Progress on a search of crystals of space group Cm by volume per atom

This search covers 8 crystals of space group Cm. The aim is a volume per atom of 11.83 Å³, with a tolerance of 0.70 Å³, and the volume per atom is computed with PET-OMat-S+D3(BJ) in UPET for one candidate at a time. Below is the mean atomic mass of each candidate, which is available before any of the new calculations.

| candidate | mean atomic mass (u) |
|---|---|
| Ga3TlGe4Te4 | 101 |
| Al4B3P7 | 26 |
| InBi2SbTe6 | 142 |
| Sc2In2BN5 | 40 |
| Sb4Te3S3 | 97 |
| W4Se5S3 | 102 |
| In4TeSe2S | 97 |
| Al2Ga3InN6 | 38 |

Among crystals of space group Cm, a higher mean atomic mass has mostly gone together with a larger volume per atom in earlier results. That trend helps decide which candidate to try next. The first candidate is W4Se5S3, and its volume per atom comes out as 19.08 Å³. That is too high, so the next candidate should have a lower mean atomic mass. We chose Sc2In2BN5, whose mean atomic mass is 40 u, and it gives 12.17 Å³. The result lies close enough to 11.83 Å³, which makes this crystal the one we wanted. The search ended after two runs.